The question here is at which shear strain between [010] and [100] the minimum direct gap of AlGaHgS4 (P2) reaches 1.87 eV, within 0.01 eV. Calculations with PBEsol in GPAW 26.7.0 are used to answer it. Calculations are available only at the following settings: 0, +1.5, +3 and +4.5 %.

A first calculation at 0 % yields 1.91 eV. Starting at the limit of the range, the first run gave too high a value. The remaining settings all lie on one side of it. Of these, +1.5 % comes next. Its run gives 1.90 eV. That moved in the right direction without reaching the target. A run further on, at +4.5 %, gives 1.82 eV. A straight line through the last two runs reaches the target at about +2.6 %. The nearest available setting is +3 %, which gives 1.87 eV. The result lies within the tolerance of the target value, so no further runs are needed.

For reference, all of the runs discussed so far are collected in the following table in the order in which they were made.

| strain (%) | minimum direct gap (eV) |
|---|---|
| 0 | 1.91 |
| 1.5 | 1.90 |
| 4.5 | 1.82 |
| 3 | 1.87 |